**Finding the share of Se replaced by Te at which ZnSe (zinc blende) reaches a target longitudinal speed of sound**

At which share of Se replaced by Te does the longitudinal speed of sound of ZnSe (zinc blende) reach 3.817 km/s, within 0.030 km/s? Calculations with PBEsol in VASP answer this. Calculations can be done at 0, 25, 50, 75 and 100 % and at no other setting.

The first value, obtained at 0 %, is 4.414 km/s.

A value that is too high at the outermost setting leaves a single direction open. The search therefore continues with 50 % and obtains 3.994 km/s.

The last two runs, joined by a straight line, point to about 71 %. At 75 %, the nearest setting available, the result is 3.898 km/s.

A linear estimate from the last two runs puts the target at about 96 %. The nearest available setting, 100 %, gives 3.816 km/s.

This is within the tolerance, and the search ends.

Every run described above is included in the table below, which keeps the order in which the runs were made.

```json
[
  {"share replaced (%)": 0, "longitudinal speed of sound (km/s)": 4.414},
  {"share replaced (%)": 50, "longitudinal speed of sound (km/s)": 3.994},
  {"share replaced (%)": 75, "longitudinal speed of sound (km/s)": 3.898},
  {"share replaced (%)": 100, "longitudinal speed of sound (km/s)": 3.816}
]
```